For Os (hcp), the biaxial strain in the (0001) plane is varied until the c-axis Drude plasma energy reaches 9.558 eV within 0.020 eV. Each run is a PBEsol calculation in ABINIT 10.8.3. The data set covers -1.6, -0.8, 0, +0.8 and +1.6 % and no intermediate settings.

The search opens with a run at 0 %, which gives 9.512 eV.

This is too low, and one run does not show which way to go, so a second run follows at +1.6 %. It gives 9.368 eV.

Drawing a straight line through the last two results puts the target near -0.51 %. The closest setting on offer, -0.8 %, gives 9.612 eV.

Neither -0.8 % nor 0 % gives a result within the tolerance, even though these neighbouring settings enclose the target of 9.558 eV. The better of the two is 0 %, at 9.512 eV. A linear estimate between them puts the target at about -0.37 %.